Among 9 crystals of three elements, I looked for one with a volume per atom of 16.118 Å³ to within 0.400 Å³. The calculations were done with PBE in the unnamed code, one candidate at a time. The table below gives the known mean atomic mass of each candidate.

```
candidate  structure  mean atomic mass (u)
Li2MgHg       P4/mmm                 59.69
Al4P2S3        P-6m2                 29.56
AlIn2N3         P3m1                 49.77
Pt4BiSb7          R3                153.47
Si5SnC6           Pm                 27.60
LaAl3Ag         I4mm                 65.55
CuPd5Sn2        Pmm2                104.13
BaSb2O6        P-31m                 52.98
Co3IrSi4          R3                 60.17
```

Earlier results for crystals of three elements show that those with a higher mean atomic mass mostly have a larger volume per atom, so I used that to guide the choice.

First came AlIn2N3. Its volume per atom came out at 14.188 Å³. The value is too low, so the next choice was LaAl3Ag, whose mean atomic mass is higher at 65.55 u. It came out at 21.300 Å³. A straight line through the last two results puts the target at a mean atomic mass of about 54.05 u. Of the candidates left, BaSb2O6 comes nearest, at 52.98 u, and it gave 16.331 Å³. That matches the target of 16.118 Å³ within the tolerance, so this is the crystal I was looking for. It took three runs to find it.